### Which of the crystals that contain rhodium reaches a target density

Among 11 crystals that contain rhodium, we look for one with a density of 8.93 g/cm³, within 0.40 g/cm³, calculating each candidate separately with PBE in VASP.

Each candidate is listed here with its mean atomic mass, which needs no new calculation.

| candidate | structure | mean atomic mass (u) |
|---|---|---|
| NaRh2 | P6/mmm | 76.27 |
| NaRh | P1 | 62.95 |
| Pt3Rh5 | I4/mmm | 137.47 |
| Rh5Ir | P4/mmm | 117.80 |
| SrRh3 | Fm-3m | 99.09 |
| CsRh3 | Cu3Au type | 110.41 |
| RhH3 | ReO3 type | 26.48 |
| KRh | P6/mmm | 71.00 |
| Ca3TlRh | P4mm | 85.50 |
| NaRhH6 | Pm-3 | 16.49 |
| AlRh2 | Cmmm | 77.60 |

Earlier results for crystals that contain rhodium show that those with a higher mean atomic mass mostly have a higher density. This guides the choice of candidates.

The search begins with NaRhH6. Its density is 3.50 g/cm³. To bring the value up, the search moves to a higher mean atomic mass. With 71.00 u, KRh is chosen, and it gives 5.65 g/cm³. This is too low, so a crystal with a higher mean atomic mass is tried next: SrRh3, whose mean atomic mass is 99.09 u. It gives 9.15 g/cm³. With this result, the search has found its crystal after three runs.